Search over biaxial strain in the (110) plane for CeMo2Si2C (P4/mmm): the mean nearest-neighbour distance should come to 2.284 Å within 0.001 Å. Calculations: PBEsol, VASP. Calculations can be done at 0, +0.5, +1 and +1.5 % only.

First run at 0 %: 2.266 Å.

So far the result is too low. Because stretching a crystal usually moves its atoms apart, the search moves to +1 %. The result there is 2.277 Å.

On a straight line through the last two runs, the target falls at about +1.64 %. The run at +1.5 %, closest to that, gives 2.284 Å.

+1.5 % gives 2.284 Å, within tolerance. Search done after three runs.

All runs described above are listed below in the order in which they were made.

```
strain (%)  mean nearest-neighbour distance (Å)
0                                         2.266
1                                         2.277
1.5                                       2.284
```